Volume per atom of WSiGe (I4mm) as a function of pressure

The aim was to find the pressure at which the volume per atom of WSiGe (I4mm) reached 14.03 Å³, within 0.04 Å³. This was answered with r2SCAN calculations in the unnamed plane-wave code. The set of settings was fixed in advance at 0, 3, 6 and 12 GPa, so runs could be made at these values only.

A first run at 0 GPa gave 14.23 Å³. So far the value had been too high. It is known that pressure lowers the volume per atom. On that basis 6 GPa was chosen next, and it gave 13.85 Å³. A straight line through the last two runs reached the target at about 3.2 GPa. The nearest setting available, 3 GPa, gave 14.03 Å³. That met the target of 14.03 Å³ within the tolerance, so the search stopped.